Target for ScNbC2 (R-3m): Fermi velocity of 5.320 ×10⁵ m/s, tolerance 0.010 ×10⁵ m/s. The setting varied is biaxial strain in the (0001) plane. Calculations use vdW-DF-C09 in SIESTA. These calculations start from structures relaxed with PBE. We can compute at -0.5, 0, +0.5 and +1 %, and at no setting in between.

Starting at 0 %: 5.448 ×10⁵ m/s. Result too high, direction unknown. At -0.5 %: 5.556 ×10⁵ m/s. Straight-line estimate: +0.59 %. Next run at +0.5 %, the nearest available, returns 5.322 ×10⁵ m/s. The target is met within tolerance after three runs. No further runs.